Which of these 12 germanium vacancies in crystals that contain carbon has a defect formation energy of -1.480 eV, within 0.200 eV? We calculate the defect formation energy one candidate at a time with PET-OMat-S in UPET. Earlier calculations provide the outward shift of the neighbours for every candidate, listed in the following table.

```
candidate,crystal structure,defect,mean outward shift of neighbours (Å)
Si2Ge3C,P3m1,"Ge vacancy (next to 3 Ge and 1 Si), cell of 23 atoms",-0.299
Ta4GeC3,P-43m,"Ge vacancy, cell of 63 atoms",-0.301
Ge2PbC3,P3m1,"Ge vacancy (site 2 of 2), cell of 23 atoms",0.074
Si2GeC,P3m1,"Ge vacancy (site 1 of 2), cell of 31 atoms",-0.556
GeSiC2,R3m,"Ge vacancy, cell of 27 atoms",0.169
Si7Ge2C5,Cm,"Ge vacancy (site 1 of 2), cell of 27 atoms",-0.267
Si7Ge2C,Cm,"Ge vacancy (next to 2 Ge and 2 Si), cell of 29 atoms",-0.355
Si3Ge3C2,P3m1,"Ge vacancy (next to 1 C), cell of 31 atoms",0.141
Si3GeSnC3,Cm,"Ge vacancy, cell of 31 atoms",-0.198
Ge3C,P3m1,"Ge vacancy (site 2 of 6), cell of 31 atoms",-0.429
Si3Ge3SnC,R3m,"Ge vacancy (site 1 of 3), cell of 31 atoms",-0.280
GeC,–,"Ge vacancy, sheet, cell of 31 atoms",-0.025
```

Among germanium vacancies in crystals that contain carbon, a larger outward shift of the neighbours has mostly gone with a higher defect formation energy in earlier results. That guides which candidate we try.

The first candidate is the Ge vacancy in Si3Ge3C2, and its defect formation energy comes out as -0.793 eV.

That is too high, so the next pick has a smaller outward shift of the neighbours: the Ge vacancy in Ge2PbC3, at 0.074 Å. It gives 3.917 eV.

The Ge vacancy in Ge2PbC3 broke the pattern and moved away from the target. Outward shift of the neighbours is only a guide, and we continue the search. Since that is too high, we choose the Ge vacancy in Si7Ge2C, with a smaller outward shift of the neighbours of -0.355 Å, and obtain 1.778 eV.

Too high, which points to a smaller outward shift of the neighbours. The Ge vacancy in Si2GeC, at -0.556 Å, gives -1.605 eV.

This is the crystal we were after, found after four runs.